For BiFeO3 (R3c), the question is which biaxial strain in the (0001) plane gives a mean nearest-neighbour distance of 2.060 Å within 0.002 Å. Each run is a PBE calculation in VASP. The entries for this crystal cover -4.5, -3, -1.5 and 0 % and no other settings.

A first calculation at -1.5 % yields 2.048 Å.

So far the value is too low. It is known that stretching a crystal usually moves its atoms apart. Accordingly 0 % is tried next and yields 2.060 Å. With this run the target of 2.060 Å is reached within the tolerance, after two runs in all.